Target: a mean nearest-neighbour distance of 2.83 Å, within 0.01 Å, among 11 crystals that contain rhodium. Calculations are MACE-MPA-0 in MACE, one candidate per run. Candidates with their mean atomic mass, known in advance:

| candidate | structure | mean atomic mass (u) |
|---|---|---|
| RhMo7 | Amm2 | 97 |
| TaRhO4 | I4_1md | 58 |
| Ga2RhRu | Heusler | 86 |
| RhRu7 | P-6m2 | 101 |
| RhAs2 | P2_1/c | 84 |
| AlCoCuRh | F-43m | 63 |
| CoPt2Rh | C2/m | 138 |
| ScRhSe | half-Heusler | 76 |
| Zr2Rh2BiSb | R3m | 120 |
| RhPb | R-3m | 155 |
| AlCo2Rh | R-3m | 62 |

I go by a trend among crystals that contain rhodium: a higher mean atomic mass usually comes with a larger mean nearest-neighbour distance. For Zr2Rh2BiSb, the first candidate, the result is 2.73 Å. That falls short, so I went to a higher mean atomic mass with CoPt2Rh (138 u): 2.70 Å. With CoPt2Rh the result got further from the target, so the mean atomic mass alone does not decide it. To bring the value up I chose RhPb, whose mean atomic mass of 155 u is higher. Its result is 2.83 Å. Close enough to 2.83 Å. This is the one.